The lattice parameter a of NiSi2 (fluorite) as a function of the pressure

This part of the report searches for the pressure that gives NiSi2 (fluorite) a lattice parameter a of 5.30 Å, within 0.01 Å, based on calculations with PET-MAD-S 1.6 in UPET 0.3.1. Only the settings 0, 4, 8 and 12 GPa were available for the runs.

A first run was made at 0 GPa and gave 5.37 Å. Physics gives a clear hint here: pressure usually shortens the lattice parameters. With the value too high, the next setting to try was 4 GPa, and it produced 5.33 Å.

The last two runs give a straight line that meets the target at roughly 7.0 GPa, and the run at the closest available setting, 8 GPa, gives 5.29 Å. As this falls within the allowed deviation from 5.30 Å, the search stopped here, having taken three runs in total.